At which strain along [001] under uniaxial stress does the minimum direct gap of Li2TaNbO6 (C2) come to 6.597 eV? We accept results within 0.010 eV. The calculations use PBE0@PBE in GPAW. Before these calculations, the structures had been relaxed with a different method, PBEsol. The runs are limited to 0, +1, +2 and +3 %.

We begin with a run at +3 %. It gives 6.718 eV. The search started at one end of the range, and the result was too high. That leaves only the settings on one side. I chose +2 % for the next run. The result was 6.675 eV. Fitting a straight line to the last two runs, we expect the target at about +0.2 %. We run at 0 %, as close as we can get. The result is 6.527 eV. We draw a straight line through the last two results. It meets the target at about +0.9 %. So we run at +1 %, the closest available setting, and get 6.604 eV. The run at +1 % gives 6.604 eV. This meets the target of 6.597 eV. It took four runs in total.